Search among films that contain silicon for a wanted work function

Among 12 films that contain silicon, we looked for a crystal with a work function of 3.866 eV, within 0.050 eV. Each candidate was calculated separately with PBE in Quantum ESPRESSO.

We started from the mean nearest-neighbour distance of the candidates, which earlier calculations had already provided, as given below.

```
candidate,crystal structure,film,mean nearest-neighbour distance (Å)
CoSi(001),P2_13,4.4 Å,2.288
TiSiGe(001),C2/c,6.5 Å,2.567
VCoNiSi6(100),I4mm,7.2 Å,2.344
ZrNiSi2(010),Pmn2_1,5.7 Å,2.428
CaSi2(11-20),CdI2 type,9.7 Å,2.631
ZrHfSi2(010),Pmc2_1,10.6 Å,2.574
TiVSi4(110),F222,6.1 Å,2.456
SrSi2(110),I4_1/amd,7.9 Å,2.611
Pd2SiGe(100),Pmn2_1,3.4 Å,2.321
CoRuSi2(100),P2_1,9.2 Å,2.316
NiSi(001),P2_13,4.5 Å,2.300
TaSiC2(10-10),P6_3mc,13.9 Å,1.934
```

Previous results for films that contain silicon pointed to a smaller work function in those with a larger mean nearest-neighbour distance, and this served as the guide for the search.

The first candidate was CoSi(001), whose work function came out at 4.631 eV.

That was too high, so a crystal with a larger mean nearest-neighbour distance came next: ZrHfSi2(010), whose mean nearest-neighbour distance was 2.574 Å. It gave 3.872 eV.

With this result close enough to 3.866 eV, the search among the crystals was complete.